The question: at which biaxial strain in the (0001) plane does the mean nearest-neighbour distance of Zr2HfS6 (P-3m1) reach 2.5393 Å, within 0.0040 Å? Calculations with PBEsol in GPAW 26.7.0 answer it. Runs are available only at -4.5, -3, -1.5 and 0 %.

The first run, at 0 %, gives 2.5321 Å.

The first run used an extreme setting. Its value is too low. Only settings on one side remain. The next run uses −1.5 %. It gives 2.5418 Å.

That result is close enough to the target of 2.5393 Å. The search stops here.

Exactly 2.5393 Å would correspond to about −1.11 %, interpolated between the runs.